The volume per atom of TaNbO5 (P2/m) as a function of the strain along [010] under uniaxial stress

To determine the strain along [010] under uniaxial stress at which TaNbO5 (P2/m) attains a volume per atom of 17.573 Å³, within 0.040 Å³, a series of SevenNet-l3i5 calculations was carried out in SevenNet. Calculations are available only at -2.25, -1.5, -0.75 and 0 %, so the search is confined to these settings.

At 0 %, the initial run yields 18.385 Å³. It is known that stretching a crystal usually gives it more volume. As the result so far was too high, the search continued with -1.5 %, yielding 17.717 Å³. The last step went in the right direction but not far enough, so the next calculation is made further on, at -2.25 %. It gives 17.565 Å³. This is close enough to the target of 17.573 Å³, and the search ended after three runs.